The question was which of 11 crystals that contain manganese had a maximum zone-centre phonon frequency without LO shift of 312.2 cm⁻¹, within 10.0 cm⁻¹. It was answered by SevenNet-l3i5 calculations in SevenNet, one candidate after another.

The mean atomic mass of every candidate was already known and is listed below.

| candidate | structure | mean atomic mass (u) |
|---|---|---|
| MnCr4FeB4 | P4/m | 36.2 |
| Mn3Ni3Sn2 | Amm2 | 72.3 |
| MnCoSb | half-Heusler | 78.5 |
| MnS | rock salt | 43.5 |
| MnCoNiPt | Pmm2 | 91.9 |
| Mn2Ni4AuSi | R-3m | 71.2 |
| MnBeSeS | Pmm2 | 43.7 |
| MgMn2Te3 | P-3m1 | 86.2 |
| MnCdS2 | Pmn2_1 | 57.9 |
| MnNi6Pt | P4/mmm | 75.3 |
| Sc2MnFeSi2 | P-4m2 | 42.8 |

In earlier results for crystals that contain manganese, those with a higher mean atomic mass mostly had a lower maximum zone-centre phonon frequency without LO shift, and this trend guided the search.

1. The search started from Mn2Ni4AuSi, which gave 332.2 cm⁻¹.
2. Since the value was too high, MnNi6Pt was calculated next, as its mean atomic mass of 75.3 u was higher. The result was 270.3 cm⁻¹.
3. The straight line through the two latest results met the target at a mean atomic mass of about 72.5 u, and Mn3Ni3Sn2, at 72.3 u, was the nearest candidate left. It gave 296.3 cm⁻¹.

The search closed without a result. From the values obtained and the rule that guided the choice of candidates, the mean atomic mass sought lay between 71.2 u and 72.3 u. Of the candidates still untried, none fell between these limits. Among the crystals computed, Mn3Ni3Sn2 was closest, at 296.3 cm⁻¹.